Calculations with PBEsol, performed in the unnamed code, are used to find the volume per atom that brings the pressure of ReSb (zinc blende) to 5.1 GPa within 0.3 GPa. Only the settings 25.016, 25.285, 26.339 and 26.41 Å³ could be sampled in the runs.

At 26.339 Å³, a value of 0.0 GPa is obtained. It is known that a smaller volume means a higher pressure. With the value so far too low, 25.016 Å³ was therefore calculated next, giving 6.3 GPa. A linear estimate from the last two runs places the target at about 25.268 Å³. The calculation is therefore performed at 25.285 Å³, the closest available setting, and yields 4.9 GPa. The target value, 5.1 GPa, is thus reached within the tolerance, and the search was stopped.